The strain along [110] under uniaxial stress at which Pt3Bi2Se2 (I2_13) has a uniaxial stress of -0.65 GPa (tolerance 0.06 GPa) is determined from a series of PBE calculations with VASP. Calculations are available only at -2, -1, +1 and +2 %.

An initial calculation at +1 % gives 0.32 GPa.

The result is too high. The next setting, -2 %, was taken on the side indicated by the fact that more stretching needs more tensile stress. It gave -0.64 GPa.

The deviation from the target -0.65 GPa is within the tolerance, so the search stops here.